Which pressure gives AlGa6Sb7 (Imm2) a density of 5.32 g/cm³, to within 0.03 g/cm³? r2SCAN runs in VASP 6.6.1 settle this. The accessible settings are limited to 0, 1.5, 3 and 6 GPa.

First run: 6 GPa, giving 5.82 g/cm³. 1.5 GPa is chosen next, because the value is too high and pressure raises the density. It gives 5.46 g/cm³. Drawing a straight line through the last two results puts the target near −0.2 GPa. The run at 0 GPa, the nearest setting, gives 5.32 g/cm³. The target 5.32 g/cm³ is met within the tolerance, and the search ends.